Which of 12 crystals of space group R3m that contain sulfur has a band gap of 1.95 eV, within 0.05 eV? We calculated the band gap for one candidate at a time with PBE in GPAW 26.7.0. From earlier calculations, the candidates have the following formation energies:

<table>
<tr><th>candidate</th><th>formation energy (eV/atom)</th></tr>
<tr><td>Re3MoTe4S4</td><td>-0.448</td></tr>
<tr><td>Sn4SeS7</td><td>-0.381</td></tr>
<tr><td>GaAuTeS</td><td>-0.235</td></tr>
<tr><td>Zn2SeS</td><td>-0.756</td></tr>
<tr><td>LiScS2</td><td>-1.545</td></tr>
<tr><td>FeAgSO</td><td>-0.342</td></tr>
<tr><td>CoAgSO</td><td>-0.327</td></tr>
<tr><td>AgSbS2</td><td>-0.135</td></tr>
<tr><td>InCuSeS</td><td>-0.419</td></tr>
<tr><td>ZnPbS2</td><td>-0.529</td></tr>
<tr><td>Sn4Te3S5</td><td>-0.248</td></tr>
<tr><td>Cd5SeS4</td><td>-0.649</td></tr>
</table>

Among earlier results for crystals of space group R3m that contain sulfur, those with a higher formation energy mostly have a smaller band gap, which guides the choice here. Starting with Cd5SeS4, we obtain 0.67 eV. Too low. A lower formation energy should help, so LiScS2 (-1.545 eV/atom) comes next, giving 1.92 eV. So this is the one, and the search is complete after two runs.